Calculations with PBE in CP2K 2026.2 were used to find the biaxial strain in the (0001) plane that brings the volume per atom of SnPbBi2 (P3m1) to 39.15 Å³ within 0.07 Å³. Calculations are available only at -0.75, 0, +0.75 and +1.5 %.

The search starts at +1.5 %, with a result of 40.48 Å³. Because stretching a crystal usually gives it more volume and the present value is too high, setting +0.75 % was taken next. It gave 40.00 Å³. From a straight line through the previous two runs, the target is expected at about -0.58 %. The next run was therefore made at -0.75 % and gives 39.14 Å³. This value lies within the tolerance of the target, and the search stops here.